### The biaxial strain in the (0001) plane at which ZnCdSeS (P3m1) attains a prescribed mean nearest-neighbour distance

This section seeks the biaxial strain in the (0001) plane for which ZnCdSeS (P3m1) attains a mean nearest-neighbour distance of 2.4348 Å, allowing a deviation of 0.0008 Å. The mean nearest-neighbour distance is calculated with PBE using VASP. Runs were possible at -1, -0.5, 0, +0.5 and +1 % only, and the discussion below is confined to these settings.

At 0 %, the initial calculation yields a value of 2.4424 Å.

At −1 %, the calculation gives 2.4345 Å. This setting was selected because the preceding value was too high and because stretching a crystal usually moves its atoms apart.

This lies within the tolerance, and the search therefore ends after two runs.